**Target mean nearest-neighbour distance of MoSeS (single layer) and the corresponding biaxial strain in its plane**

The question is at which biaxial strain in its plane the mean nearest-neighbour distance of MoSeS (single layer) comes to 2.4661 Å, within 0.0030 Å. It was answered by calculations with Stillinger-Weber using LAMMPS. The settings available for the runs are limited to 0, +1.2, +2.4 and +4.8 %.

At 0 %, the first calculation yielded 2.4352 Å. The result up to this point was too low. This, together with the fact that stretching a crystal usually moves its atoms apart, led to +1.2 % being calculated next, and 2.4497 Å was obtained.

By a linear estimate, the target is reached at about +2.6 %. The run at the nearest setting, +2.4 %, yielded 2.4644 Å. This lies within the tolerance, and the search was ended after three runs.